### Finding the strain along [0001] under uniaxial stress that gives Si4Ge5Sn (R3m) its wanted volume per atom

This search targets a volume per atom of 22.723 Å³, within 0.020 Å³, for Si4Ge5Sn (R3m). The variable is the strain along [0001] under uniaxial stress, and PBEsol calculations in VASP supply each value. Runs are available at -1.6, -0.8, 0, +0.8 and +1.6 % and at no other settings.

A first run at +1.6 % returns 22.784 Å³. The search now has a value that is too high. Because stretching a crystal usually gives it more volume, it turns to +0.8 %, and this run produces 22.675 Å³. Between the adjacent settings +0.8 % and +1.6 %, the result passes through 22.723 Å³, but neither setting comes within the tolerance. Of the two, +0.8 % lies closer, giving 22.675 Å³. Interpolating linearly, the target corresponds to roughly +1.15 %.